Calculations with PET-OMat-S+D3(BJ) in UPET are carried out on 8 crystals of three elements, one at a time, to find one with a lattice thermal conductivity at 300 K of 31.6 W/(m K), within 1.0 W/(m K). The following table gives the Debye temperature of each candidate, taken from previous calculations.

```
candidate              elastic Debye temperature (K)
Al5InP6 (C222)                                470.60
TiCoAs (half-Heusler)                         490.23
RbMgSb (P4/nmm)                               192.48
CsZnSb (P-6m2)                                188.95
In5AsP4 (Imm2)                                274.34
ZnSiN2 (R-3m)                                 652.60
GaInP2 (P3m1)                                 336.24
CsMgSb (P4/nmm)                               168.41
```

The selection of candidates is guided by earlier results for crystals of three elements, in which a higher Debye temperature mostly goes with a higher lattice thermal conductivity at 300 K.

1. The first candidate is CsZnSb, whose lattice thermal conductivity at 300 K comes out as 2.0 W/(m K).
2. As the result is too low, a candidate with a higher Debye temperature is taken next. For TiCoAs (490.23 K), the calculation gives 31.8 W/(m K).

This is the crystal that was sought, and the search concludes here.